Finding the share of Se replaced by S that gives ZrSn3Se8 (P-3m1) a target effective electron mass

The question is at which share of Se replaced by S the effective electron mass of ZrSn3Se8 (P-3m1) reaches 0.517 mₑ, within 0.009 mₑ. I answered it with r2SCAN+D3(BJ) calculations in VASP. For this one, runs can be done at 12.5, 62.5, 75 and 100 % and nowhere in between.

Starting at 100 %, the run gives 0.566 mₑ.

Too high on the first try, and that try was already at one end of the range. So the remaining candidates all lie on one side, and the next run uses 75 %, giving 0.537 mₑ.

Drawing a straight line through the last two points puts the target near 58 %. The closest setting I can use is 62.5 %, and it gives 0.493 mₑ.

So the search finishes without a setting that works. The target 0.517 mₑ lies between the values for the adjacent settings 62.5 % and 75 %, and neither is within tolerance. 75 % is the nearer of the two at 0.537 mₑ. Drawing a straight line between them gives an estimate of about 69 %.